The task is to find, among 11 crystals of space group P-3m1, a crystal with a shear modulus of 118.4 GPa within 4.0 GPa. We calculate one candidate after another with PET-OMAD-S, using UPET. From earlier calculations, I already know the volume per atom of every candidate:

\begin{tabular}{lr}
\hline
candidate & volume per atom (Å³) \\
\hline
Y3ZnTl2 & 24.70 \\
Nb4AlRuC2 & 13.92 \\
Sc3C2Cl & 14.53 \\
Zn2PbSe2S & 20.40 \\
BaAl2C2 & 15.12 \\
Ti3Mo3P4C2 & 12.96 \\
Ta4W5 & 16.46 \\
WMo2O9 & 13.68 \\
Ta3WN4 & 10.47 \\
BaMg2Sb2 & 31.59 \\
Pd3Si2 & 14.76 \\
\hline
\end{tabular}

Earlier results for crystals of space group P-3m1 show that those with a larger volume per atom mostly have a lower shear modulus. I use this to guide the choice.

Our first calculation treats Pd3Si2 and gives a shear modulus of 25.6 GPa.

Since the last value is too low, the next candidate is Ta3WN4, with a smaller volume per atom of 10.47 Å³. We obtain 218.3 GPa.

A straight line through the last two results places the target at a volume per atom of about 12.69 Å³. Of the remaining candidates, Ti3Mo3P4C2 comes closest (12.96 Å³), and it gives 119.4 GPa.

That is close enough to 118.4 GPa, and the search ends with this crystal.